The task: find the thickness of a film with (110) faces at which ScAlN2 (P4/mmm) has a minimum direct gap of 1.183 eV, to within 0.020 eV. We compute with LDA in CP2K 2026.2. All structures were relaxed with r2SCAN before these calculations. Only 6.4, 10.7, 15 and 19.3 Å are available as settings for the runs.

We start at 15 Å and obtain 1.032 eV.

The result lies below the target. To find the direction, we run at 10.7 Å, which yields 1.193 eV.

That is close enough to the target 1.183 eV, and the search ends. It takes two runs in total.